Calculations with PBE in SIESTA are used to find the biaxial strain in the (110) plane at which the volume per atom of CsCl (CsCl type) matches 36.98 Å³, with a tolerance of 0.05 Å³. Runs were possible at -0.75, 0, +0.75 and +1.5 % only, and the discussion below is confined to these settings.

A first run is made at 0 %, yielding 36.32 Å³. At +0.75 %, the calculation gives 36.64 Å³. This setting was selected because the preceding value was too low and because stretching a crystal usually gives it more volume. A straight line through the last two results reaches the target at about +1.55 %. The nearest available setting is +1.5 %, which gives 36.95 Å³. As this value is within the tolerance of the target, the search is concluded, having required three runs in total.

The table that follows records each run in turn, from the first to the last.

| strain (%) | volume per atom (Å³) |
|---|---|
| 0 | 36.32 |
| 0.75 | 36.64 |
| 1.5 | 36.95 |